# Finding the strain along [11-20] under uniaxial stress that gives SiGe9 (R3m) a chosen uniaxial stress

Using LDA in Quantum ESPRESSO, we vary the strain along [11-20] under uniaxial stress for SiGe9 (R3m) until its uniaxial stress comes to −2.029 GPa, within 0.300 GPa. We can run the calculations at -2, -1, +1 and +2 %, and at no other settings.

Our first run is at +1 %. It yields 1.336 GPa. Because more stretching needs more tensile stress, a value that is too high calls for −1 % next. This run gives −1.370 GPa. The last step went the right way but not far enough, so we go further, to −2 %. It gives −2.844 GPa. The search stops without a setting that hits −2.029 GPa within the tolerance. The results for the neighbouring settings −2 % and −1 % bracket the target, and −1 % is the closer of the two, at −1.370 GPa. A linear estimate places the target at roughly −1.4 %.